Searching among crystals of space group Fmmm that contain oxygen for a target band gap

We screen 8 crystals of space group Fmmm that contain oxygen for a band gap of 4.714 eV, allowing 0.200 eV, with sequential r2SCAN calculations in VASP.

Earlier calculations give the following values of mean nearest-neighbour distance for the candidates.

| candidate | mean nearest-neighbour distance (Å) |
|---|---|
| HfSiGe2Sn4O16 | 1.928 |
| LaTaN2O | 2.148 |
| La2FeO4 | 2.148 |
| SiGeO4 | 1.642 |
| HfSiO4 | 1.716 |
| W2S3O3 | 2.068 |
| SnSiO4 | 1.707 |
| ZrSi4GeSn2O16 | 1.853 |

The choice of candidates follows a trend seen in earlier results for crystals of space group Fmmm that contain oxygen. In these, a larger mean nearest-neighbour distance usually comes with a smaller band gap.

Our first calculation, for ZrSi4GeSn2O16, gives 3.232 eV.

This is too low, so we turn to a crystal with a smaller mean nearest-neighbour distance: SnSiO4, with a mean nearest-neighbour distance of 1.707 Å, gives 3.080 eV.

The result for SnSiO4 moves away from the target, against the rule of thumb, so the mean nearest-neighbour distance is not all that counts. We continue the search. To bring the value up, we move to SiGeO4, which has a smaller mean nearest-neighbour distance (1.642 Å). Its result is 4.824 eV.

The crystal thus meets the target of 4.714 eV, and no further candidate is needed.